A volume per atom of 12.20 Å³, within 0.02 Å³, was sought for ScGaIn2O6 (R3) by varying the biaxial strain in the (0001) plane. All runs were performed with PBE in Quantum ESPRESSO. Runs are restricted to the settings -1.2, 0, +1.2 and +2.4 %.

At 0 %, the first calculation yielded 12.04 Å³.

The result up to this point was too low. This, together with the fact that stretching a crystal usually gives it more volume, led to +1.2 % being calculated next, and 12.20 Å³ was obtained. The value agrees with the target of 12.20 Å³ within the tolerance, and the search was therefore stopped after two runs.